### Pressure as a route to a target lattice parameter a in Sr2HfTiO6 (P4/mmm)

Calculations with LDA in VASP are used to find the pressure at which Sr2HfTiO6 (P4/mmm) has a lattice parameter a of 5.5468 Å. A deviation of up to 0.0070 Å is accepted. The search is limited to the settings 0, 4, 8 and 12 GPa, since runs are possible there and nowhere else.

At 0 GPa, the first value is 5.5960 Å. So far the result is too high. It is known that pressure usually shortens the lattice parameters. This points to 8 GPa as the next setting, which gives 5.5263 Å. By a linear estimate from the last two runs, the target lies at about 5.6 GPa. The next run uses the nearest setting, 4 GPa, and gives 5.5597 Å. The target of 5.5468 Å lies between the results for 4 GPa and 8 GPa, which are neighbouring settings. Neither result is within the tolerance. The closer one is 4 GPa, with 5.5597 Å. A straight line between the two results reaches the target at about 5.5 GPa.